We have 10 films that contain phosphorus. We want one with an electron affinity of 3.79 eV, give or take 0.03 eV. Each candidate is calculated separately with r2SCAN+D4 in the unnamed code.

From earlier calculations, we already know the mean nearest-neighbour distance of each candidate. Here they are.

| candidate | crystal structure | film | mean nearest-neighbour distance (Å) |
|---|---|---|---|
| GaAlP2(11-20) | P3m1 | 11.7 Å | 2.33 |
| AlGaAsP(010) | Cm | 17.7 Å | 2.37 |
| In3P2N(11-20) | P3m1 | 7.9 Å | 2.31 |
| Ba2Sr2P2O(100) | I4/mmm | 12.1 Å | 2.76 |
| BP(110) | zinc blende | 9.6 Å | 1.92 |
| Cd2PCl(11-20) | R3m | 8.6 Å | 2.50 |
| Ga2PN(11-20) | P3m1 | 5.3 Å | 2.00 |
| Ga5AsP3N(100) | Imm2 | 7.5 Å | 2.21 |
| In5Sb2P3(11-20) | R3m | 4.3 Å | 2.58 |
| AlGaIn2P4(010) | Cm | 10.0 Å | 2.39 |

Earlier results for films that contain phosphorus show a trend. Those with a larger mean nearest-neighbour distance mostly have a smaller electron affinity. We use this to guide the choice. The search begins with In3P2N(11-20). Its electron affinity is 4.43 eV. Above target. We go to In5Sb2P3(11-20), with its larger mean nearest-neighbour distance of 2.58 Å, and get 3.60 eV. The last two results define a straight line. That line reaches the target near a mean nearest-neighbour distance of 2.52 Å. So we take Cd2PCl(11-20), at 2.50 Å, and get 4.21 eV. Start with the rule that guided the search. Combined with our results, it says the mean nearest-neighbour distance should lie between 2.50 Å and 2.58 Å. Then compare that with the candidates still untried. There is no overlap. The nearest we came was 3.60 eV, for In5Sb2P3(11-20). So we stop here without finding the crystal we wanted.